Using PW91 in VASP, I looked for the biaxial strain in its plane that brings the minimum direct gap of Ga2In2Se3S (single layer) to 1.29 eV, to within 0.04 eV. I should mention that the geometries were relaxed with r2SCAN before these calculations were done. Keep in mind that we can run it at 0, +1.2, +2.4 and +4.8 %, and at no other setting.

I started at +1.2 %, which gave 1.51 eV.

That is too high, and from one run alone it isn't clear which way to go, so the second run was at +2.4 %. It gave 1.31 eV.

This result is close enough to 1.29 eV, so no further runs are needed. The search took two runs in total.